**A crystal with a set surface energy, chosen from films with (110) faces that contain antimony**

The surface energy of 13 films with (110) faces that contain antimony is calculated one by one with PBE in VASP 6.6.1 until one comes within 0.020 J/m² of 0.980 J/m². For each candidate, the mean nearest-neighbour distance is already known from earlier calculations and is given below.

```
candidate,crystal structure,film,mean nearest-neighbour distance (Å)
TaCoSb(110),half-Heusler,8.4 Å,2.4821
ZrCoSb(110),half-Heusler,10.8 Å,2.5500
Li2PtSb(110),F-43m,9.0 Å,2.6330
ZnSnSb2(110),I-42d,4.5 Å,2.7003
Na3Sb(110),Fm-3m,8.0 Å,3.1273
SnSb(110),P4/mmm,8.7 Å,2.9471
Ga2Ni3Sb2(110),C2/m,7.3 Å,2.4022
GaSb(110),zinc blende,11.0 Å,2.6776
Li3Sb(110),Fm-3m,4.6 Å,2.6508
CdAuSb(110),half-Heusler,11.8 Å,2.8435
AlInSbAs(110),P222_1,8.8 Å,2.5857
InSb(110),zinc blende,18.8 Å,2.8630
FeSbO4(110),I4_1md,9.4 Å,1.9169
```

Since earlier results for films with (110) faces that contain antimony show that those with a larger mean nearest-neighbour distance mostly have a lower surface energy, the mean nearest-neighbour distance of each candidate offered a guide to where its surface energy would lie.

Starting with InSb(110), the calculation gives 0.356 J/m². This is too low, so a crystal with a smaller mean nearest-neighbour distance is next: Ga2Ni3Sb2(110), whose mean nearest-neighbour distance is 2.4022 Å. It gives 0.979 J/m². Ga2Ni3Sb2(110) meets the target with 0.979 J/m², after two runs.